### A screen of gallium-doped crystals for a chosen substitution energy

Among 11 gallium-doped crystals, we look for a substitution energy of 3.410 eV, give or take 0.200 eV. The candidates are calculated one after another using MACE-MPA-0 in MACE 0.3.16. Earlier calculations give the change in volume per atom of each candidate, listed below.

| candidate | crystal structure | defect | change in volume (%) |
|---|---|---|---|
| Co3RhSi4 | R3 | Ga-doped, cell of 32 atoms | 0.73 |
| Si3As4 | P31c | Ga-doped, cell of 28 atoms | 0.62 |
| HgPd | P4/mmm | Ga-doped, cell of 32 atoms | −0.69 |
| Hf3Si3N8 | C2 | Ga-doped, cell of 28 atoms | 2.65 |
| SiGeS4 | I-4 | Ga-doped, cell of 30 atoms | 0.97 |
| AuPt3 | Cmmm | Ga-doped, cell of 32 atoms | −0.74 |
| VB2 | P6/mmm | Ga-doped, cell of 24 atoms | 4.73 |
| Si3GeO8 | P1 | Ga-doped, cell of 24 atoms | 3.55 |
| Ge2SiN4 | Cc | Ga-doped, cell of 28 atoms | −0.13 |
| CoNiSi4 | P4/mmm | Ga-doped, cell of 24 atoms | 3.49 |
| ZnBeTe2 | I-42d | Ga-doped, cell of 32 atoms | −0.58 |

Earlier results for gallium-doped crystals show that those with a larger change in volume per atom mostly have a higher substitution energy. We use this to guide the choice. For Ga-doped Si3As4, the first candidate, we obtain −0.420 eV. Too low. We move to Ga-doped VB2, whose change in volume per atom is larger at 4.73 %, and get 3.680 eV. That is too high, so the next candidate should have a smaller change in volume per atom: Ga-doped Si3GeO8, with 3.55 %. It gives 4.528 eV. The result for Ga-doped Si3GeO8 moved away from the target, against the rule of thumb, so the change in volume per atom is not all that counts. The search goes on. With the result above the target, the next choice is Ga-doped Hf3Si3N8, which has a smaller change in volume per atom of 2.65 %. Its result is 1.167 eV. Linear estimate from the last two results: a change in volume per atom of about 3.25 %. The nearest remaining candidate is Ga-doped CoNiSi4, with 3.49 %, and it gives 3.542 eV. That matches the target of 3.410 eV, so this is the crystal we were looking for, found after five runs.